# Which of the crystals of space group I4/mmm that contain oxygen has the wanted minimum direct gap

I search 10 crystals of space group I4/mmm that contain oxygen for a minimum direct gap of 1.44 eV, allowing 0.07 eV. One candidate at a time, I compute the minimum direct gap with PBEsol in VASP. I start from the volumes per atom found in earlier calculations, listed here for each candidate.

\begin{tabular}{lr}
\hline
candidate & volume per atom (Å³) \\
\hline
Ba4As2O & 32.49 \\
YBiSbBrO4 & 16.33 \\
Bi2SeO2 & 18.23 \\
Ca4Bi2O & 25.80 \\
Mg4Sb2O & 19.10 \\
Ba5Se4O & 33.11 \\
Sc2SeO2 & 14.47 \\
SrLi2Ta2O7 & 11.79 \\
Na2Li2I2O & 21.65 \\
Sr5Se4O & 27.64 \\
\hline
\end{tabular}

In earlier results for crystals of space group I4/mmm that contain oxygen, the minimum direct gap is mostly smaller when the volume per atom is larger. This tells me which candidate to try.

My first choice is Sc2SeO2, which gives 2.01 eV. The value is too high, so the next candidate is Bi2SeO2, with a larger volume per atom of 18.23 Å³. It yields 1.44 eV. This crystal meets the requirement, and the search ends.